## Adjustment of biaxial strain in the (11-20) plane to reach a set volume per atom for HfMoN2 (P-6m2)

The question was at which biaxial strain in the (11-20) plane the volume per atom of HfMoN2 (P-6m2) would be 10.705 Å³, with a tolerance of 0.009 Å³. It was answered by runs with PBEsol in GPAW 26.7.0. The available settings were limited to 0, +0.5, +1 and +1.5 %, and no runs were made at other values.

The search began at 0 %, where the calculation gave 10.586 Å³. +0.5 % was tried next and gave 10.645 Å³. It had been chosen because the value was too low and because stretching a crystal usually gives it more volume. A linear estimate from the last two runs gave about +1.01 %, and the calculation was therefore made at +1 %, the nearest setting, yielding 10.704 Å³. This lay within the tolerance, and no further settings were tried.